Our aim is to find the share of Zn replaced by Mg at which Zn3SiO5 (P4/nmm) has a bulk modulus of 141.35 GPa, within 0.60 GPa. To this end we carry out a series of SevenNet-l3i5 calculations in SevenNet. Here the choice is limited: a run can be performed at 33.3, 66.7, 83.3 and 100 %, and at no other setting.

We begin at 66.7 %, where the calculation yields 142.53 GPa. The value is above the target, but from one run alone we cannot tell in which direction to go. A second run at 83.3 % gives 139.34 GPa. The neighbouring settings 66.7 % and 83.3 % give results on either side of the target of 141.35 GPa, yet neither falls within the tolerance. The closer of the two is 66.7 %, with 142.53 GPa, and a straight line between the two results would reach the target at about 73 %.